We seek, among 9 crystals of space group I-4m2 that contain selenium, a crystal with a band gap of 0.716 eV. A deviation of 0.080 eV is accepted. Each candidate is calculated separately with LDA, using SIESTA 5.4.2. We begin with known results. Earlier calculations provide the mean nearest-neighbour distance of each candidate, as listed below.

| candidate | mean nearest-neighbour distance (Å) |
|---|---|
| ZnCd2Se3 | 2.51 |
| In2AuBiSe2 | 2.66 |
| Cd5TeSe2S2 | 2.57 |
| ScGeSe2I | 2.65 |
| Hg3Te2Se | 2.73 |
| In2AgBiSe2 | 2.66 |
| Be5SeS4 | 2.09 |
| Zn5SeS4 | 2.32 |
| In2CuBiSe2 | 2.58 |

Earlier results suggest a rule that holds for crystals of space group I-4m2 that contain selenium. Where the mean nearest-neighbour distance is larger, the band gap is mostly smaller. We follow this rule in choosing candidates. The starting candidate is In2AuBiSe2. The value obtained is 0.000 eV. The result lies below the target. We therefore turn to a crystal with a smaller mean nearest-neighbour distance: ZnCd2Se3, at 2.51 Å. Its value is 0.727 eV. This is the crystal we were looking for.